# Finding the thickness of a film with (001) faces that gives Sc2Pt (Pnma) a chosen mean nearest-neighbour distance

For Sc2Pt (Pnma), which thickness of a film with (001) faces gives a mean nearest-neighbour distance of 2.6563 Å, within 0.0050 Å? We answer this with calculations in Quantum ESPRESSO, using PBE. Only the settings 4.1, 8.3, 12.4 and 16.5 Å are available for calculation.

At 16.5 Å, the starting point, the result is 2.6701 Å.

With the first setting already at the limit of the range and its result too high, every remaining candidate lies on one side. Next in line is 12.4 Å, with a result of 2.6578 Å. Since this is close enough to 2.6563 Å, the search ends at this point.